Calculations with r2SCAN in VASP 6.6.1 were used to find the strain along [110] under uniaxial stress at which GaCuS2 (I-42d) attains a volume per atom of 18.512 Å³, within 0.010 Å³. The settings available for the runs are limited to -3, -2, -1 and 0 %.

The search was begun at -3 %, where 18.350 Å³ was obtained. The result up to this point was too low. This, together with the fact that stretching a crystal usually gives it more volume, led to -1 % being calculated next, and 18.512 Å³ was obtained. The value agrees with the target of 18.512 Å³ within the tolerance, and the search was therefore stopped after two runs.